**Setting share of Cl replaced by H to reach a chosen density in KCl (rock salt)**

For KCl (rock salt), the question is which share of Cl replaced by H yields a density of 1.59 g/cm³, within 0.02 g/cm³. The answer is sought through PBEsol calculations performed with Quantum ESPRESSO 7.5. Results can be obtained at 0, 25, 50, 75 and 100 %. Intermediate or additional settings are not available.

At 50 %, the initial calculation yields 1.74 g/cm³. The first value lies above the target. To determine which way to proceed, a second calculation is made at 0 %, giving 2.05 g/cm³.

The straight line through the previous two results meets the target at about 74 %. Taking the nearest available setting, 75 %, the value obtained is 1.60 g/cm³. With this result inside the tolerance, the search stops.